At which pressure does the lattice parameter a of ZrTi (CsCl type) come to 3.3394 Å, within 0.0060 Å? I tried to answer this with EAM calculations in LAMMPS 22 Jul 2025. I could only run the calculations at 0, 5, 10 and 15 GPa, so the answer has to come from those settings.

The first calculation, at 0 GPa, comes out at 3.4285 Å.

So far the value was too high. It is well established that pressure usually shortens the lattice parameters, so the next setting to try was 10 GPa, and it gave 3.3409 Å.

Since this is within the tolerance, there was no need for another run.